Using HSE06 in VASP 6.6.1, I look for the biaxial strain in the (0001) plane at which the minimum direct gap of GaInP2 (P3m1) equals 1.524 eV, within 0.010 eV. I took crystal structures that had already been relaxed with r2SCAN. Keep in mind that the calculations cover just -1.5, -0.75, 0, +0.75 and +1.5 %. Values in between were not computed.

I start at 0 % and get 1.460 eV.

This is too low, and one run does not tell me which way to go. So I make a second run at -0.75 %, which gives 1.524 eV.

The result lies within the tolerance, so I am done after two runs.